The search covers 12 crystals that contain selenium. Target: a minimum direct gap of 0.352 eV, tolerance 0.040 eV. Each candidate is calculated separately with rev-vdW-DF2 in Quantum ESPRESSO 7.5. For each candidate, volume per atom is already available from earlier calculations:

| candidate | volume per atom (Å³) |
|---|---|
| Ge4Te2SeS (P2_1/m) | 24.62 |
| PdPtSe4 (P2_1/c) | 22.40 |
| Mg4Se3S (Pm-3m) | 19.71 |
| In2SeS (P-3m1) | 28.37 |
| W2TeSe3 (P3m1) | 21.79 |
| MoTeSe (C2/m) | 23.22 |
| Ge2BiSbSe5 (P3m1) | 25.59 |
| Sr2Bi2Se5 (P-3m1) | 29.71 |
| Ga3In5Se8 (P3m1) | 27.95 |
| Sn4Se3S (Pmm2) | 26.83 |
| Ge2SeS (P2_1/m) | 22.17 |
| MoTeSe (P6_3mc) | 22.93 |

Within crystals that contain selenium, earlier results link a larger volume per atom to a smaller minimum direct gap in most cases. The selection relies on this.

1. Starting with Ge2SeS, the calculated minimum direct gap is 1.089 eV.
2. The result is above the target, so the next candidate has a larger volume per atom: Sn4Se3S, at 26.83 Å³. It gives 0.379 eV.

The target of 0.352 eV is met by this crystal, and the search stops here.